The question is which biaxial strain in the (0001) plane brings the electronic permittivity of Ca2AuBrO2 (R-3m) to 4.61, within 0.01. Each run uses PBEsol in the unnamed code. Available settings for runs: -4.5, -3, -1.5 and 0 %, and none in between.

At 0 %, the result is 4.44. The first run sat at the edge of the settings and fell short. Only one side is left to try. -1.5 % comes next and yields 4.52.

On a straight line through the last two points, the target lies at about -3.2 %. A run at the nearest setting, -3 %, gives 4.61. The run at -3 % lands within tolerance: 4.61. Total: three runs.